# Pressure and the minimum direct gap of MgZnSeS (P3m1)

Calculations with revPBE in GPAW 26.7.0 show at which pressure the minimum direct gap of MgZnSeS (P3m1) comes to 1.90 eV, within 0.01 eV. The geometries come from an earlier relaxation with PBEsol. Only the settings 0, 1.5, 3 and 6 GPa are available for runs.

We start at 0 GPa. The result is 1.81 eV. The search started from an extreme setting. That run gave a value that was too low. All remaining settings therefore lie on one side. The next choice was 1.5 GPa, which gave 1.88 eV. The step helped but was too small. Going on to 6 GPa gives 2.04 eV. The runs at 1.5 GPa and 6 GPa bracket the target. So we try 3 GPa, which lies between them. The result is 1.94 eV. Between the neighbouring settings 1.5 GPa and 3 GPa, the result passes the target of 1.90 eV. Neither result is within the tolerance. The closest value is 1.88 eV, from 1.5 GPa. A straight line between the two points meets the target at about 2.0 GPa.

Each run is listed in the table below, in sequence.

```
pressure (GPa)  minimum direct gap (eV)
0                                  1.81
1.5                                1.88
6                                  2.04
3                                  1.94
```